## Screening crystals of the CsCl type by lattice parameter a

The goal is a lattice parameter a of 3.3930 Å, within 0.0300 Å. There are 14 crystals of the CsCl type to choose from, and each is calculated with MACE-MPA-0 in MACE 0.3.16 only when needed.

For every candidate, the mean atomic mass is already available:

```
candidate,mean atomic mass (u)
NbV,71.9
NiCu,61.1
MnMo,75.4
RuGe,86.8
CaCd,76.2
HgTe,164.1
CuPd,85.0
NiPt,126.9
InRh,108.9
NiPd,82.6
MnGa,62.3
NbW,138.4
CdAg,110.1
BaCd,124.9
```

Earlier results for crystals of the CsCl type show that those with a higher mean atomic mass mostly have a larger lattice parameter a, and this guides the choice.

The search begins with NiPd, whose lattice parameter a is 2.9893 Å. That is too low, so the next candidate should have a higher mean atomic mass: CdAg, with 110.1 u. It gives 3.3845 Å. Here the search ends, since this is the crystal we wanted.